The following question is considered: which of 10 crystals of three elements has a maximum zone-centre phonon frequency without LO shift of 268 cm⁻¹, within 9 cm⁻¹? The maximum zone-centre phonon frequency without LO shift is obtained with SevenNet-0 in SevenNet 0.13.0, one candidate after another. For each candidate, the volume per atom has already been calculated. The values are given below.

| candidate | volume per atom (Å³) |
|---|---|
| Rb2Ba3Sr3 (R3m) | 63.512 |
| Al5Cu4Ag (Cm) | 14.785 |
| Li6Tl5Cd (P3m1) | 21.398 |
| ZrHf3Se8 (Pmm2) | 23.567 |
| KBiO2 (R-3m) | 18.028 |
| Al6CoPt3 (P3m1) | 15.674 |
| RbCdBr3 (P6_3mc) | 35.496 |
| Al2Se2S (Cm) | 24.656 |
| NiCu2Rh2 (Immm) | 12.753 |
| ZrMo3N4 (P-3m1) | 10.645 |

For crystals of three elements, a larger volume per atom has mostly been found to go with a lower maximum zone-centre phonon frequency without LO shift in earlier results, and the choice of the next candidate is guided accordingly. As the first candidate, ZrHf3Se8 is taken. Its maximum zone-centre phonon frequency without LO shift comes out as 190 cm⁻¹. The value is too low. The next candidate is therefore Al6CoPt3, whose volume per atom is smaller, at 15.674 Å³, and for which 322 cm⁻¹ is obtained. A straight line through the last two points meets the target at a volume per atom of about 18.903 Å³. The candidate nearest to this among those left is KBiO2 (18.028 Å³), which gives 394 cm⁻¹. The result obtained for KBiO2 does not follow the expected trend and moves away from the target. Hence the volume per atom is not all that counts, and additional candidates are calculated. A crystal with a larger volume per atom is needed because the last value is too high. The choice falls on Li6Tl5Cd (volume per atom 21.398 Å³), which gives 269 cm⁻¹. This crystal is therefore the one that was sought, and the search ends.